### Finding a crystal with a chosen elastic constant C12 among crystals of space group R3

The question is which of 13 crystals of space group R3 has an elastic constant C12 of 144 GPa, within 6 GPa. The elastic constant C12 is calculated with MACE-MPA-0+D3(BJ) in MACE 0.3.16, one candidate at a time.

From earlier calculations we already know the mean nearest-neighbour distance of each candidate:

| candidate | mean nearest-neighbour distance (Å) |
|---|---|
| SnPbI6 | 2.94 |
| Al3GaSe6 | 2.50 |
| ScGa3O6 | 1.95 |
| MgZn3Si2Sn2O12 | 1.89 |
| YAlGa2O6 | 1.95 |
| Ce2CdSnO6 | 2.26 |
| HfCdCl6 | 2.48 |
| MgTiCdSnO6 | 2.01 |
| Zn2SiSnO6 | 1.89 |
| Mg2SiSnO6 | 1.89 |
| Cr2SiGeTe6 | 2.56 |
| ScAl3O6 | 1.89 |
| ZrPbBi2O6 | 2.21 |

For crystals of space group R3, previous results suggest that the mean nearest-neighbour distance and the elastic constant C12 tend to move in opposite directions. So a candidate with a larger mean nearest-neighbour distance is likely to have a lower elastic constant C12. The calculation for SnPbI6, the first candidate, gives 8 GPa. The result is below the target, so I moved to a crystal with a smaller mean nearest-neighbour distance, namely ZrPbBi2O6 (2.21 Å). That gives 118 GPa. A straight line through the last two results puts the target at a mean nearest-neighbour distance of about 2.04 Å. Of the remaining candidates, MgTiCdSnO6 comes nearest (2.01 Å), and it gives 142 GPa. So this crystal is the one, found after three runs.